We search 13 crystals of space group P2/m for one with a density of 6.826 g/cm³ within 0.300 g/cm³, calculating density with MACE-MPA-0 in MACE for one candidate at a time. Known values of mean atomic mass for all candidates are as follows.

| candidate | mean atomic mass (u) |
|---|---|
| TiTa2NbN4 | 69.8 |
| HfTa2NbN4 | 86.2 |
| Hf2TiTaN4 | 80.2 |
| LaYCu2O4 | 52.4 |
| CoCuPt2 | 128.2 |
| Pb8TeSe6S | 143.2 |
| InCu2BiO4 | 64.4 |
| ZrTa2NbN4 | 75.3 |
| CoCu2Pt | 95.3 |
| MnRhP4 | 47.0 |
| Cu4SiSnO8 | 37.8 |
| ZrHfTi2N4 | 52.7 |
| MgCoPt2O4 | 67.2 |

Candidates are ordered using a trend found earlier for crystals of space group P2/m, in which a higher mean atomic mass mostly goes with a higher density.

1. Initial candidate: TiTa2NbN4, with 10.984 g/cm³.
2. The next candidate, Cu4SiSnO8, has a lower mean atomic mass of 37.8 u, chosen because the last result was too high. Its result is 5.889 g/cm³.
3. The last two points, taken as linear, give a mean atomic mass of about 43.7 u for the target. The nearest remaining candidate, MnRhP4 with 47.0 u, gives 5.584 g/cm³.
4. The rule of thumb fails for MnRhP4, showing that mean atomic mass is an incomplete guide. Further candidates are evaluated. We are below the target. The next crystal, InCu2BiO4, has a higher mean atomic mass (64.4 u) and gives 6.789 g/cm³.

As this result lies within tolerance of the target value, this crystal is the one sought.